Which share of N replaced by C gives ZrN (rock salt) the desired bulk modulus

The goal is a bulk modulus of 230.9 GPa for ZrN (rock salt), within 2.0 GPa. We vary the share of N replaced by C and calculate with r2SCAN in the unnamed code. Calculations are available only at 0, 25, 50, 75 and 100 %.

We start at 75 %. This gives 240.6 GPa. This is too high. One run does not show which way to go. A second run at 100 % gives 230.8 GPa. It matches the target of 230.9 GPa within the tolerance. No further runs are needed. An interpolation between the runs places exactly 230.9 GPa at about 99.7 %.